We look for the biaxial strain in the (0001) plane that gives MgGeN2 (P3m1) a strain normal to the plane of -1.067 %, to within 0.100 %. Each run is a PBE+D3 calculation in VASP. Each run must use one of the listed settings. These are -3, -1.5, +1.5 and +3 %.

At +3 %, the first run gives -1.419 %.

We know that a crystal that is stretched in a plane usually gets thinner across it. The current value is too low. This points to +1.5 % as the next setting. The result is -0.693 %.

At this point the search stops. Neither +1.5 % nor +3 % is within the tolerance, although -1.067 % lies between their results. The two are neighbours. Closest is +3 %, with -1.419 %. Interpolating linearly gives about +2.3 % for the target.